### Finding the biaxial strain in the (0001) plane that gives ScAlN2 (R-3m) a target lattice thermal conductivity at 300 K

Runs with PBEsol in Quantum ESPRESSO are to find the biaxial strain in the (0001) plane at which the lattice thermal conductivity at 300 K of ScAlN2 (R-3m) is 33.26 W/(m K), within 0.70 W/(m K). The settings are limited to -1.6, -0.8, 0, +0.8 and +1.6 %.

First run at 0 %: 26.11 W/(m K). The result is too low. To find the direction, a run at -1.6 % follows: 33.15 W/(m K). That meets the target of 33.26 W/(m K) within tolerance after two runs. Search complete.